**Matching a wanted maximum atomic spin moment within a set of films with (11-20) faces**

Among 10 films with (11-20) faces, one with a maximum atomic spin moment of 2.58 μB, within 0.08 μB, is sought. Calculations with PBEsol in Quantum ESPRESSO 7.5 are run one candidate at a time. The table below shows the mean nearest-neighbour distance for each candidate. The values come from earlier calculations.

```
candidate       crystal structure   film  mean nearest-neighbour distance (Å)
KCrS2(11-20)                 R-3m  3.6 Å                               2.4925
Al3Co(11-20)                 R-3m  7.0 Å                               2.4638
Fe2AsI(11-20)               P-6m2  3.7 Å                               2.4428
NiCu(11-20)               WC type  6.2 Å                               2.3836
TaVN2(11-20)                P-6m2  5.7 Å                               1.9917
CoCuPt(11-20)                P3m1  5.3 Å                               2.4061
CoPd(11-20)               WC type  6.6 Å                               2.4210
CrPtTe2(11-20)              P-3m1  6.2 Å                               2.6703
CoCu(11-20)               WC type  7.4 Å                               2.3629
MgNiO2(11-20)                R-3m  8.9 Å                               2.0203
```

Earlier results for films with (11-20) faces show a trend. Those with a larger mean nearest-neighbour distance mostly have a larger maximum atomic spin moment. We use this to guide the choice. First, NiCu(11-20) is calculated. The result is 0.54 μB. This is under the target. Next is CrPtTe2(11-20), with a larger mean nearest-neighbour distance of 2.6703 Å. The result is 3.17 μB. The value exceeds the target. KCrS2(11-20), whose mean nearest-neighbour distance is smaller at 2.4925 Å, is calculated next. It gives 2.55 μB. The value fits the target within the tolerance. The search ends after three runs.